Density across crystals that contain indium and choice of a crystal with the wanted value

Calculations with PBE+D3(BJ) (unnamed code) were run on one candidate after the other to find which of 13 crystals that contain indium has a density of 5.43 g/cm³, with a tolerance of 0.08 g/cm³. Below, the candidates are listed together with their mean atomic mass, which is known beforehand.

| candidate | structure | mean atomic mass (u) |
|---|---|---|
| Ga3InTeSe3 | P3m1 | 86.1 |
| Ga3InTeSeS2 | P3m1 | 74.3 |
| GaIn3Se3S | Pm | 85.4 |
| Zn3In2O6 | P3m1 | 47.4 |
| GaInSeS | P-6m2 | 73.9 |
| InAuI4 | R-3m | 136.6 |
| InB5P3N3 | Amm2 | 25.3 |
| In2CdSiO4 | P-3m1 | 54.3 |
| AlGa2In9Te3Se9 | P31m | 95.6 |
| GaIn2Te2S2 | Pm | 88.4 |
| GaIn3Se4 | Cm | 91.3 |
| In2Te3 | Immm | 122.5 |
| AlIn7Te2Se3S3 | P3m1 | 88.7 |

Among crystals that contain indium, a higher mean atomic mass has mostly gone with a higher density in earlier results, and the choice of candidates follows this trend.

The search opens with Ga3InTeSe3, whose density comes out at 5.30 g/cm³. Since the value falls short, a candidate with a higher mean atomic mass comes next. That is GaIn3Se4 (91.3 u), which gives 5.40 g/cm³. This matches 5.43 g/cm³ within the tolerance, and the search ends with this crystal.